Among 9 point defects in crystals that contain iron, a crystal with a defect formation energy of 1.3 eV within 0.1 eV is sought. The candidates are calculated one after another with r2SCAN in VASP 6.6.1.

The following table lists the candidates together with their outward shift of the neighbours, taken from earlier calculations.

| candidate | crystal structure | defect | mean outward shift of neighbours (Å) |
|---|---|---|---|
| Sr2FeH6 | Fm-3m | Fe vacancy, cell of 35 atoms | 0.41 |
| Fe2B | I4/mcm | Fe vacancy, cell of 23 atoms | -0.03 |
| LaFeSi | P4/nmm | La vacancy, cell of 23 atoms | -0.01 |
| ZrFe2 | cubic Laves | Fe vacancy, cell of 23 atoms | -0.02 |
| FeNi2Pd | P4/mmm | Ni-on-Pd antisite, cell of 32 atoms | -0.05 |
| Fe3PO7 | R3m | O vacancy (3-fold site), cell of 32 atoms | 0.10 |
| FeS2 | Pnnm | S vacancy, cell of 23 atoms | -0.01 |
| FeNiSb | R3m | Sb vacancy, cell of 23 atoms | 0.02 |
| BiFeO3 | R3c | Bi vacancy, cell of 29 atoms | 0.26 |

The choice of candidates was guided by earlier results for point defects in crystals that contain iron, according to which those with a larger outward shift of the neighbours mostly show a higher defect formation energy.

The search is begun with the Sb vacancy in FeNiSb, giving 3.6 eV. This result is too high, so a crystal with a smaller outward shift of the neighbours is taken next: the Ni-on-Pd antisite in FeNi2Pd, with an outward shift of the neighbours of -0.05 Å. It gives 0.1 eV. The last two results, joined by a straight line, indicate an outward shift of the neighbours of approximately -0.03 Å. The candidate closest to this, the Fe vacancy in Fe2B (-0.03 Å), gives 1.8 eV. No further crystal was identified. From the results obtained so far and the rule used to guide the search, the desired crystal is expected to have an outward shift of the neighbours between -0.05 Å and -0.03 Å, yet none of the remaining candidates falls in this interval. The closest value was found for the Fe vacancy in Fe2B, at 1.8 eV.